The task is to find, among 14 crystals that contain ruthenium, a crystal whose density of states near the Fermi level is 0.664 states/eV per atom to within 0.020 states/eV per atom. Each candidate is calculated separately using SIESTA 5.4.2 with WC. For the structures I used geometries previously relaxed with PBEsol. The candidates are listed below with their known values of mean atomic mass.

| candidate | mean atomic mass (u) |
|---|---|
| ScFe2RuO6 (R3) | 35 |
| CoRu (P3m1) | 80 |
| SrRu2PbO6 (I-42m) | 59 |
| TiNbRu2 (P4/mmm) | 86 |
| SrCaRu2O6 (Imm2) | 43 |
| Nb2CuRu (P4/mmm) | 88 |
| La2AlRuO6 (Fm-3m) | 50 |
| Zr2RuC (P6_3/mmc) | 74 |
| Hf2NiRu (P4/mmm) | 129 |
| Ta2RuW (P4/mmm) | 162 |
| Mn3Ru3AsP2 (P-6) | 67 |
| AlRu (WC type) | 64 |
| SrRuO3 (I4/mcm) | 47 |
| RuPbO3 (I4/mcm) | 71 |

Earlier results for crystals that contain ruthenium show that those with a higher mean atomic mass mostly have a higher density of states near the Fermi level, and I used this to guide my choice. First I calculated Nb2CuRu, and the density of states near the Fermi level is 0.789 states/eV per atom. The value is above the target. I therefore chose AlRu, with its lower mean atomic mass of 64 u, and got 0.549 states/eV per atom. From a linear estimate over the last two runs, the mean atomic mass should be about 76 u. The closest remaining candidate is Zr2RuC at 74 u, which gives 0.678 states/eV per atom. With this result, I have found the crystal I was looking for, after three runs.